This search targets a density of 3.624 g/cm³, within 0.006 g/cm³, for TiSiC2 (R3m). The variable is the biaxial strain in the (0001) plane, and PBEsol calculations in Quantum ESPRESSO 7.5 supply each value. Only the settings -0.75, 0, +0.75 and +1.5 % enter the calculations, so the answer must come from among them.

We begin at +0.75 % and obtain 3.543 g/cm³. The current result is too low, and stretching a crystal usually lowers its density. The next run therefore uses 0 % and yields 3.582 g/cm³.

Drawing a straight line through the two latest results puts the target near -0.81 %. At -0.75 %, the closest setting on offer, the result is 3.622 g/cm³. This is within the tolerance of the target value, so the search ends.

The following table collects each run in turn, from first to last.

| strain (%) | density (g/cm³) |
|---|---|
| 0.75 | 3.543 |
| 0 | 3.582 |
| -0.75 | 3.622 |